To find the strain along the line at right angles to a shortest lattice vector under uniaxial stress at which WMoS4 (single layer) has a band gap of 1.602 eV (within 0.020 eV), calculations were run with PBE using VASP 6.6.1. Calculations exist at 0, +1.5, +3 and +4.5 %. Settings in between were not run.

A first run is made at +4.5 %. It gives 1.339 eV. The search started at one end of the available settings. That first value is too low, so the remaining candidates all lie on one side, and +3 % comes next. Its result is 1.467 eV. Following a straight line through the two most recent runs, the target would be met at roughly +1.4 %. At +1.5 %, the nearest setting, the result is 1.600 eV. Since this falls within the tolerance, the search is complete.